**Screening crystals that contain tantalum for a target mean nearest-neighbour distance**

The question here is which of 11 crystals that contain tantalum has a mean nearest-neighbour distance of 2.915 Å, within 0.020 Å. The mean nearest-neighbour distance is calculated one candidate at a time with PET-OMat-S in UPET.

The following table lists the candidates together with their known mean atomic mass.

\begin{tabular}{lrr}
\hline
candidate & structure & mean atomic mass (u) \\
\hline
LaTaO4 & P2/c & 64.0 \\
Ta3VP4 & Pmm2 & 89.7 \\
TaCoCuIr & Pmmm & 123.9 \\
Ta4FeS8 & F-43m & 79.7 \\
TaMo2CN2 & P3m1 & 68.8 \\
TiTaPb2O6 & P4/mmm & 73.9 \\
TaC & WC type & 96.5 \\
TaNiSi & half-Heusler & 89.2 \\
TaNbAl2N4O2 & P1 & 41.6 \\
Ti4Ta2CrAlC4 & P-3m1 & 56.7 \\
ZrTa & P4/mmm & 136.1 \\
\hline
\end{tabular}

Among crystals that contain tantalum, a higher mean atomic mass has mostly gone together with a larger mean nearest-neighbour distance in earlier results. The search uses this as a guide. The first candidate is LaTaO4, and its mean nearest-neighbour distance comes out as 2.017 Å. Since the value is too low, the next candidate is ZrTa, with a higher mean atomic mass of 136.1 u. Its result is 2.904 Å. The search is complete after two runs, with this crystal as the result.